# The strain along [11-20] under uniaxial stress at which LiNbS2 (P6_3/mmc) reaches a given mean nearest-neighbour distance

This part of the data set asks at which strain along [11-20] under uniaxial stress the mean nearest-neighbour distance of LiNbS2 (P6_3/mmc) reaches 2.4820 Å, within 0.0010 Å. The answer comes from calculations with PBEsol in VASP 6.6.1. Within this data set, results can only be looked up at -3.6, -2.4, -1.2 and 0 %.

A first run is made at 0 %. It gives 2.4892 Å. The value so far is too high. Since stretching a crystal usually moves its atoms apart, the next run uses -1.2 %, which gives 2.4821 Å. The result is within the tolerance, so the search stops here.